To find the biaxial strain in the (100) plane at which the volume per atom of Cd4PbSeS4 (I-4m2) comes to 27.2 Å³ (within 0.1 Å³), I ran LDA calculations in VASP 6.6.1. Settings other than -3, -1.5, 0, +1.5 and +3 % could not be run, so only those values are covered.

At 0 %, the first calculation comes out at 26.4 Å³. Here the physics helps: stretching a crystal usually gives it more volume. With the current value too low, the search moves to +1.5 %, giving 26.8 Å³. The last two results, joined by a straight line, hit the target at roughly +3.0 %. So next is +3 %, giving 27.2 Å³. That is within tolerance of the target, so the search stops here.